# A search for a target density of ScInO3 (C2/m) by adjusting the biaxial strain in the (010) plane

The question here is which biaxial strain in the (010) plane brings the density of ScInO3 (C2/m) to 5.27 g/cm³ within 0.01 g/cm³. It is answered with PET-OMAD-S calculations in UPET 0.3.1. At settings other than 0, +1, +2 and +3 %, no runs could be done.

A first run at 0 % results in 5.49 g/cm³. Up to this point the value was too high. It is known that stretching a crystal usually lowers its density, so the search moved to +2 % and obtained 5.35 g/cm³.

The last two runs give a linear estimate of about +3.1 %. The nearest setting to this is +3 %, where the result is 5.27 g/cm³. The difference from the target is within the tolerance, and the search was complete after three runs.